The question is which of 12 crystals of three elements has an elastic constant C12 within 5.0 GPa of 114.1 GPa. Calculations with MACE-MPA-0 in MACE 0.3.16 are made for one candidate after another. Earlier calculations give the volume per atom of every candidate. These values are collected in the table below.

```json
[
  {"candidate": "BaAgBi", "structure": "P6_3/mmc", "volume per atom (Å³)": 33.6},
  {"candidate": "CaZnO2", "structure": "P-6m2", "volume per atom (Å³)": 14.3},
  {"candidate": "HgSn3Se4", "structure": "R-3m", "volume per atom (Å³)": 26.7},
  {"candidate": "AlIn3N4", "structure": "P3m1", "volume per atom (Å³)": 14.7},
  {"candidate": "Pt2SiGe", "structure": "P4/mmm", "volume per atom (Å³)": 15.7},
  {"candidate": "Si3Ge4Pb", "structure": "P-4m2", "volume per atom (Å³)": 23.9},
  {"candidate": "CdNiO2", "structure": "R-3m", "volume per atom (Å³)": 11.4},
  {"candidate": "SnPb3O6", "structure": "R-3", "volume per atom (Å³)": 15.1},
  {"candidate": "HfNbC2", "structure": "P4/mmm", "volume per atom (Å³)": 12.0},
  {"candidate": "ScAuSn", "structure": "half-Heusler", "volume per atom (Å³)": 23.2},
  {"candidate": "CaAg4Bi2", "structure": "R-3m", "volume per atom (Å³)": 23.8},
  {"candidate": "ZrS2O6", "structure": "Pa-3", "volume per atom (Å³)": 17.3}
]
```

The choice of candidates rests on earlier results for crystals of three elements. In these, the elastic constant C12 is mostly lower where the volume per atom is larger. The first candidate, HgSn3Se4, gives 45.1 GPa. A result that is too low calls for a smaller volume per atom. The candidate ZrS2O6 has 17.3 Å³. It yields 56.2 GPa. Since the result is too low, CdNiO2 is chosen next for its smaller volume per atom of 11.4 Å³. It yields 113.8 GPa. This crystal is therefore the one that was sought.